## Selecting a crystal from films with (111) faces by its work function

To find which of 10 films with (111) faces reaches a work function of 3.77 eV within 0.05 eV, the candidates are calculated in turn with PBEsol in GPAW. For each candidate, the mean nearest-neighbour distance is already known from previous calculations and is listed below.

| candidate | crystal structure | film | mean nearest-neighbour distance (Å) |
|---|---|---|---|
| Fe2Ni3(111) | – | 10 Å, Fe at the surface | 2.45 |
| Sc3Sn(111) | Cu3Au type | 10.3 Å | 3.12 |
| TiAl3(111) | Cu3Au type | 6.8 Å | 2.73 |
| Nb9Ga2Sn(111) | – | 7 Å, Ga at the surface | 2.84 |
| Cu3Ag(111) | Cu3Au type | 6.4 Å | 2.57 |
| Al3Rh(111) | Cu3Au type | 4.4 Å | 2.68 |
| Fe3Ni(111) | Cu3Au type | 6.0 Å | 2.47 |
| LiZn(111) | – | 14 Å, Zn at the surface | 2.57 |
| Nb(111) | bcc | 4.8 Å | 2.56 |
| Al(111) | fcc | 20.9 Å | 2.84 |

In earlier results for films with (111) faces, the work function mostly falls as the mean nearest-neighbour distance rises, so that a larger mean nearest-neighbour distance goes with a smaller work function. The candidates are chosen accordingly.

The search begins with TiAl3(111), which gives 4.59 eV.

Because the value is too high, the search turns to Sc3Sn(111), which has a larger mean nearest-neighbour distance (3.12 Å). The calculation gives 3.75 eV.

This time the calculation gives 3.75 eV for Sc3Sn(111), which meets the target, so the search stops here.